**Finding the biaxial strain in its plane that gives VPtSn2S8 (single layer) a chosen work function**

Here the task is to find the biaxial strain in its plane that brings the work function of VPtSn2S8 (single layer) to 5.85 eV, with a tolerance of 0.01 eV. The runs are done with PBE in GPAW. For the structures I relied on a prior relaxation with LDA, a separate method from the one behind these numbers. Keep in mind that the only settings I am able to compute are -1.6, -0.8, 0, +0.8 and +1.6 %.

At +1.6 % I obtain 5.99 eV. My first run used a setting at one end of the range, and the value came out too high. That leaves settings on one side only, so I try 0 % next, which gives 5.92 eV. If the value changed linearly, the target would be reached at about -1.60 %. The closest available setting is -1.6 %. It gives 5.85 eV. The result lies within the tolerance of the target, so I am done after three runs.